Search over thickness of a film with (11-20) faces for a target surface energy in Si2GeC (P3m1)

The target is a surface energy of 0.262 J/m² for Si2GeC (P3m1), with a tolerance of 0.020 J/m². We vary the thickness of a film with (11-20) faces and compute each setting with PBE in SIESTA 5.4.2. Runs are possible only at 5.2, 6.9, 8.7 and 10.4 Å, and the search therefore stays within this set.

At 5.2 Å, the first calculation yields 0.610 J/m². With the first setting at the edge of the range and its value too high, the search has only one direction to go. It proceeds to 8.7 Å, which gives 0.258 J/m². The result meets the target of 0.262 J/m² within the tolerance, so the search stops here.